### Finding the strain along [0001] under uniaxial stress at which Y2ScAlO6 (R-3) reaches a target mean nearest-neighbour distance

In this protocol the strain along [0001] under uniaxial stress is varied until the mean nearest-neighbour distance of Y2ScAlO6 (R-3), calculated with LDA in CP2K 2026.2, matches 1.959 Å within 0.001 Å. Only the settings -1.6, -0.8, 0, +0.8 and +1.6 % are admissible in the runs, which means that the search proceeds over these values alone.

At 0 %, the starting point of the search, the result is 1.961 Å.

As the current result is too high and stretching a crystal usually moves its atoms apart, the search continues on the side this indicates, with -1.6 %. That run gives 1.957 Å.

A straight line through the last two runs reaches the target at about -0.80 %. The nearest available setting is -0.8 %, and there the calculation gives 1.959 Å.

With this value inside the tolerance, the search is complete after three runs.